Aim: to find the biaxial strain in the (0001) plane at which the strain normal to the plane of Li2TiWF12 (R-3m) reaches 1.2 %, within 0.2 %. Method: PET-MAD-S 1.6+D3(BJ) calculations in UPET 0.3.1. No setting other than -3, -1.5, +1.5 and +3 % can be used in the runs.

Starting at +3 %, the calculation yields −2.2 %. At this stage the result is too low, and a crystal that is stretched in a plane usually gets thinner across it. Setting −1.5 % is therefore run next. It gives 1.1 %. That lies within the tolerance, and no further runs are needed.